The aim is to determine at which pressure the lattice parameter b of InSn (Cmme) reaches 4.5112 Å, within 0.0020 Å. This is addressed with calculations at the r2SCAN level in the unnamed plane-wave code. Calculations are available only at 0, 0.5, 1 and 1.5 GPa.

The search begins at 0 GPa, where the result is 4.5257 Å. The value obtained so far is too high. Since pressure usually shortens the lattice parameters, the next setting is 1 GPa, which gives 4.4995 Å. A straight line through the last two runs reaches the target at about 0.55 GPa. The nearest available setting lies at 0.5 GPa, where the result is 4.5121 Å. This lies within the tolerance, and no further runs are required.

A complete list of the runs, in the order in which they were made, is given in the table below.

| pressure (GPa) | b (Å) |
|---|---|
| 0 | 4.5257 |
| 1 | 4.4995 |
| 0.5 | 4.5121 |